For LiGaS2 (I-42d), the share of S replaced by Se that gives a refractive index of 2.30 within 0.01 is determined with PBEsol, using the unnamed code. The available settings are limited to 0, 25, 50, 75 and 100 %.

A value of 2.36 results from the initial run at 50 %. This is too high, and one run does not show which way to go, so a second run is made at 75 %. It gives 2.40.

Since the last step was in the wrong direction, 25 % is tried instead. It yields 2.30. This is within the tolerance, and the search ends after three runs.